The question is which of 12 point defects in crystals that contain tin reaches a change in volume per atom of -1.01 %, within 0.20 %. I compute the candidates one by one with PBE+D3(BJ) in VASP. From earlier calculations, I already have the distance to the site's neighbours for every candidate:

| candidate | crystal structure | defect | mean distance to neighbours (Å) |
|---|---|---|---|
| SnPbI4 | R-3m | Sb-doped, cell of 24 atoms | 3.14 |
| TiSnSe4 | P2_1/m | 25% In | 2.74 |
| SnS2 | P6_3mc | Br-doped, cell of 24 atoms | 2.86 |
| ZrSnTeS3 | P3m1 | Bi-doped, cell of 36 atoms | 2.78 |
| TiSn2Se6 | P-3m1 | 4.17% P | 2.44 |
| Sn4SeS7 | P3m1 | As-doped, cell of 36 atoms | 2.70 |
| ZrSn2Se5S | P3m1 | In-doped, cell of 36 atoms | 2.74 |
| NbSn2S6 | P-3m1 | 25% In | 2.59 |
| PtSnSe2S2 | P3m1 | V-doped, cell of 24 atoms | 2.46 |
| Sn2SeS3 | Pmc2_1 | Bi-doped, cell of 24 atoms | 3.07 |
| HfSnS4 | C2/m | 16.7% Al | 2.45 |
| SnO | P4/nmm | 6.25% Sb | 2.12 |

My choice was guided by earlier results for point defects in crystals that contain tin. In these, a larger distance to the site's neighbours mostly comes with a larger change in volume per atom. For V-doped PtSnSe2S2, the first candidate, I get -2.72 %. Too low, so next comes TiSnSe4 with 25% In with a larger distance to the site's neighbours of 2.74 Å, giving -1.17 %. This crystal meets the target of -1.01 %, which ends the search.